Finding a wanted band gap among crystals of four elements

Target: a band gap of 2.42 eV, within 0.09 eV. The candidates are 10 crystals of four elements. Their band gap is calculated one by one with r2SCAN in GPAW. The structures used here come from an earlier relaxation with PBEsol.

The mean atomic mass needs no calculation here. The known values are listed below.

| candidate | mean atomic mass (u) |
|---|---|
| BaSrSn2O4 (P2_1) | 66 |
| Al4GaInAs6 (C222) | 62 |
| ZrTiCd2O6 (R3) | 46 |
| Y2AlGaO6 (R-3) | 37 |
| AlGaSbP (Pm) | 62 |
| ZnInPS (R3m) | 61 |
| Li4Zn4AsP3 (P-43m) | 38 |
| ZrAl2PbO6 (R32) | 45 |
| AlGaSbAs (Pmm2) | 73 |
| KVTl2F6 (Fm-3m) | 61 |

Earlier results for crystals of four elements show a trend. Those with a higher mean atomic mass mostly have a smaller band gap. This guides the choice. The rule applies only to crystals of four elements. First candidate: KVTl2F6. The calculation gives 0.00 eV. The result is too low. Next comes ZrAl2PbO6, with a lower mean atomic mass of 45 u. Its value is 2.40 eV. It matches the target of 2.42 eV. The search stops after two runs.